## A crystal with the wanted band gap among crystals that contain magnesium

I looked for a band gap of 2.4 eV, within 0.1 eV, among 12 crystals that contain magnesium. Each candidate was calculated in turn, using PW91 in FLEUR. The structures were relaxed first, with PBE. These calculations used them as they were. For guidance I used the mean atomic mass, which is known for all of them:

| candidate | structure | mean atomic mass (u) |
|---|---|---|
| Mg2Pb | antifluorite | 85 |
| MgTe | wurtzite | 76 |
| MgZnSe2 | P-4m2 | 62 |
| Mg6ZnCdSe8 | C2/m | 60 |
| MgZn3O4 | Amm2 | 36 |
| Mg2ZnO3 | Immm | 27 |
| Mg2SnO4 | spinel | 33 |
| MgIr3N | Pm-3m | 123 |
| MgCd2SeS2 | P3m1 | 65 |
| MgZrF6 | Fm-3m | 29 |
| MgZnO2 | R-3m | 30 |
| Li2MgSn | Heusler | 39 |

Earlier results for crystals that contain magnesium show that those with a higher mean atomic mass mostly have a smaller band gap. I used that to pick the next candidate.

1. First up was Mg6ZnCdSe8. The result was 0.5 eV.
2. Too low. Next was MgZnO2, with a lower mean atomic mass of 30 u. The result was 2.4 eV.

That matches 2.4 eV within the tolerance. This is the one. It took two runs.